Calculations with PBEsol in VASP are used to find the strain along [010] under uniaxial stress at which ZrTiCr2N4 (Pmm2) has a volume per atom of 9.559 Å³. A deviation of up to 0.005 Å³ is accepted. Runs can only be done at 0, +0.5, +1 and +1.5 %.

A first run at +1.5 % gives 9.657 Å³.

The current result is too high, and stretching a crystal usually gives it more volume. The search therefore continues with +1 %, which gives 9.624 Å³.

A straight line through the last two runs reaches the target at about +0.02 %. The nearest available setting is 0 %, which gives 9.559 Å³.

That meets the target within the tolerance, so the search finishes with three runs.